The question here is simple: which pressure gives Li2NbAgO4 (P-6m2) a lattice parameter a of 3.457 Å, to within 0.003 Å? We answer it step by step with PBEsol calculations in VASP 6.6.1. Runs are possible at 0, 4, 8 and 12 GPa, and at no other settings in between or beyond these.

A first run at 0 GPa returns 3.502 Å. With the value currently too high, we can use the fact that pressure usually shortens the lattice parameters. This points us to 8 GPa, which gives 3.456 Å. That is close enough to the target of 3.457 Å, and we can stop. An interpolation between the runs suggests that exactly 3.457 Å lies at about 7.83 GPa.